This workflow looks for the pressure that brings the lattice parameter c of TiAl3CuPt (Amm2) to 11.919 Å, with a tolerance of 0.007 Å. The calculations use PBEsol in VASP 6.6.1. The set of settings for which runs can be carried out is fixed to 0, 1.5, 3 and 6 GPa.

A first run is made at 1.5 GPa. It gives 11.954 Å. So far the value is too high. It is known that pressure usually shortens the lattice parameters, and this points to 3 GPa as the next setting. The run there returns 11.917 Å. The search is complete after two runs, because this value is within the tolerance.